The task is to find the strain along [001] under uniaxial stress at which NaBr (rock salt) has a band gap of 6.498 eV, to within 0.004 eV. The calculations use G0W0@LDA in ABINIT 10.8.3. The crystal structures were relaxed with r2SCAN before these calculations. The calculations can be set up for the following settings and no others: -2, -1, 0, +1 and +2 %.

A first run at 0 % returns 6.545 eV. This is too high, and one run does not show which way to go. A second run at +1 % gives 6.522 eV. A straight line through the last two runs reaches the target at about +2.0 %. The nearest available setting is +2 %, which gives 6.497 eV. The value is close enough to the target, so the search ends after three runs.